The task is to find the biaxial strain in the (0001) plane at which BP (wurtzite) has a density of 3.01 g/cm³, within 0.01 g/cm³, using PBE in VASP 6.6.1. Calculations are available only at -1, 0, +1 and +2 %.

The search starts at 0 %, which gives 2.95 g/cm³. The value so far is too low. Since stretching a crystal usually lowers its density, the next setting is -1 %, which gives 3.01 g/cm³. That lies close enough to the target of 3.01 g/cm³, and the search stops here.